We require the strain along [111] under uniaxial stress that brings the maximum zone-centre phonon frequency without LO shift of AlN (zinc blende) to 652 cm⁻¹ (tolerance 1 cm⁻¹). Runs were made with ABINIT at the PBE level. The settings that can be calculated are -0.75, 0, +0.75 and +1.5 %. Values in between cannot be run.

The initial run was made at 0 % and gave 642 cm⁻¹.

That is too low. To establish the direction, a second run at -0.75 % was made, giving 652 cm⁻¹. This is within tolerance of the target, so the search ends after two runs.